Calculations with PBEsol, run in GPAW, can tell us at which biaxial strain in the (10-10) plane the band gap of ZnS (P6_3mc) comes to 2.00 eV, within a tolerance of 0.01 eV. Only the following settings can be computed: -2, -1, 0, +1 and +2 %.

At -1 %, the starting point, the result is 2.13 eV.

That is too high, and a single run does not show which way to move, so a second run is made at -2 %. It gives 2.14 eV.

The wrong direction, as it turned out. A run at +1 %, on the other side, yields 2.00 eV.

The target of 2.00 eV has now been reached closely enough, and the search finishes after three runs.

A summary of all these runs, in the order in which they were made, is given in the table.

```
strain (%),band gap (eV)
-1,2.13
-2,2.14
1,2.00
```